Finding the wanted work function among films with (110) faces that contain silver

The question is which of 13 films with (110) faces that contain silver has a work function of 4.78 eV, within 0.04 eV. I calculate the work function with PBEsol in VASP, one candidate at a time.

We already have the mean nearest-neighbour distance for every candidate from earlier calculations. They are:

```json
[
  {"candidate": "Al2CoAg(110)", "crystal structure": "P4mm", "film": "6.8 Å", "mean nearest-neighbour distance (Å)": 2.4598},
  {"candidate": "Mg2AgAu(110)", "crystal structure": "–", "film": "9 Å, Ag at the surface", "mean nearest-neighbour distance (Å)": 2.8027},
  {"candidate": "Al3Ag2(110)", "crystal structure": "–", "film": "7 Å, Ag at the surface", "mean nearest-neighbour distance (Å)": 2.6902},
  {"candidate": "Cu2AgPt(110)", "crystal structure": "Pmm2", "film": "4.4 Å", "mean nearest-neighbour distance (Å)": 2.5794},
  {"candidate": "LiCdAg2(110)", "crystal structure": "Heusler", "film": "4.6 Å", "mean nearest-neighbour distance (Å)": 2.8020},
  {"candidate": "CdAg(110)", "crystal structure": "CsCl type", "film": "14.1 Å", "mean nearest-neighbour distance (Å)": 2.8820},
  {"candidate": "MgAgSb(110)", "crystal structure": "half-Heusler", "film": "11.4 Å", "mean nearest-neighbour distance (Å)": 2.7525},
  {"candidate": "NiAg3(110)", "crystal structure": "P4/mmm", "film": "4.0 Å", "mean nearest-neighbour distance (Å)": 2.5744},
  {"candidate": "NiAg(110)", "crystal structure": "CsCl type", "film": "8.5 Å", "mean nearest-neighbour distance (Å)": 2.5635},
  {"candidate": "ScAlCdAg(110)", "crystal structure": "F-43m", "film": "7.0 Å", "mean nearest-neighbour distance (Å)": 2.8231},
  {"candidate": "Al2NiAgRu(110)", "crystal structure": "I4mm", "film": "4.2 Å", "mean nearest-neighbour distance (Å)": 2.4460},
  {"candidate": "AgRu3(110)", "crystal structure": "P4/mmm", "film": "7.6 Å", "mean nearest-neighbour distance (Å)": 2.5778},
  {"candidate": "CaLaMg2Ag4(110)", "crystal structure": "–", "film": "10 Å, Ca at the surface", "mean nearest-neighbour distance (Å)": 2.8691}
]
```

I let earlier results for films with (110) faces that contain silver guide the choice. In those, the work function is mostly smaller where the mean nearest-neighbour distance is larger.

The first candidate is CdAg(110), with a work function of 4.42 eV. That is too low, so I take a crystal with a smaller mean nearest-neighbour distance next: LiCdAg2(110), whose mean nearest-neighbour distance is 2.8020 Å. It gives 3.77 eV. LiCdAg2(110) goes the wrong way, contrary to the rule of thumb. The mean nearest-neighbour distance alone does not decide the result. Since the result lies below the target, I pick NiAg(110), whose mean nearest-neighbour distance is smaller at 2.5635 Å. It gives 4.79 eV. That is within the tolerance, so this is the crystal the search was for.